I looked for a crystal among 15 crystals that contain magnesium whose band gap is 0.6 eV, allowing 0.1 eV either way, using vdW-DF-C09 in SIESTA 5.4.2 on one candidate at a time.

Below is the mean nearest-neighbour distance of each candidate, taken from earlier calculations.

```
candidate    structure  mean nearest-neighbour distance (Å)
MgPbO2            P4mm                               2.1580
Mg2Zn2CdSe5       Imm2                               2.5356
MgSnO2            Imma                               2.0772
MgHgO2            R-3m                               2.0261
MgCdH4O4          C2/m                               1.2293
Mg4SnTeSe4         R3m                               2.8044
MgSnS3             R3m                               2.5622
Mg2ScTaO6        Fm-3m                               2.1292
MgZnCd2Te4          Cm                               2.7384
LiMg2Ag        Heusler                               2.8635
MgZnCd2Se4          Cm                               2.5441
Mg2SnO4         spinel                               2.0298
MgIn2SiO6        P-6m2                               1.9263
MgHgSe2            R3m                               2.6081
MgZnTe2           R-3m                               2.8829
```

For crystals that contain magnesium, earlier results suggest that the band gap is mostly smaller when the mean nearest-neighbour distance is larger. I pick the next candidate with this in mind.

Starting with MgZnTe2, I obtain a band gap of 0.0 eV. Too low, so I move to a smaller mean nearest-neighbour distance and pick Mg2Zn2CdSe5 (2.5356 Å). The result is 1.5 eV. The last two results define a straight line that reaches the target at a mean nearest-neighbour distance of about 2.7440 Å. Of the candidates not yet calculated, MgZnCd2Te4 (2.7384 Å) is closest, and its result is 1.1 eV. To bring the value down I go to a larger mean nearest-neighbour distance: LiMg2Ag at 2.8635 Å gives 0.0 eV. Drawing a straight line through the two most recent results, the target corresponds to a mean nearest-neighbour distance of roughly 2.7953 Å. Of the candidates left, Mg4SnTeSe4 (2.8044 Å) is nearest, and its result is 0.6 eV. That matches the target of 0.6 eV, so the search ends here after five runs.